We determine, with PBEsol in VASP, the biaxial strain in the (001) plane at which PtS (P4_2/mmc) attains a band gap of 0.401 eV to within 0.010 eV. Calculations are available only at -4.5, -3, -1.5 and 0 %.

A first calculation at 0 % yields 0.456 eV. The opening run at an extreme setting came out too high, which leaves settings on one side only. At -3 %, the value is 0.331 eV. A linear estimate from the last two runs points to about -1.3 %. We run the nearest setting, -1.5 %, and obtain 0.407 eV. This is within tolerance of the target, and no further runs are needed.